**Selection among crystals that contain lutetium by Young's modulus**

This search looks for a crystal with a Young's modulus of 119 GPa, within 6 GPa, among 10 crystals that contain lutetium. Each candidate is calculated separately with MACE-MPA-0 as implemented in MACE. The mean nearest-neighbour distance of each candidate is known from earlier calculations and is listed below.

```
candidate  structure  mean nearest-neighbour distance (Å)
Lu2Si3O9    P6_3/mcm                               1.7248
Lu2ScGaS6      P-6m2                               2.5083
Lu2Si2O7       Fd-3m                               1.8886
Ce2LuYO6          Pm                               2.2876
Lu2TaNbO8       Immm                               2.0271
LuV2BiO8         I-4                               1.8624
Na2LaLuO4      I-4m2                               2.3070
LuScAl2O6       P3m1                               1.9129
Lu2O3          P-3m1                               2.2158
LaLuBiAs         R3m                               3.0171
```

Among crystals that contain lutetium, a larger mean nearest-neighbour distance has in earlier results mostly gone with a lower Young's modulus, and the choice is made accordingly.

For the first candidate, Lu2TaNbO8, the Young's modulus comes out as 213 GPa. Since the value exceeds the target, the search moves to a larger mean nearest-neighbour distance and takes Lu2ScGaS6 (2.5083 Å). Its result is 62 GPa. The last two results, taken on a straight line, reach the target at a mean nearest-neighbour distance of approximately 2.3267 Å. The candidate closest to this value is Na2LaLuO4 (2.3070 Å), for which the result is 118 GPa. The result agrees with the target of 119 GPa within the tolerance, and this crystal is therefore the one that was sought.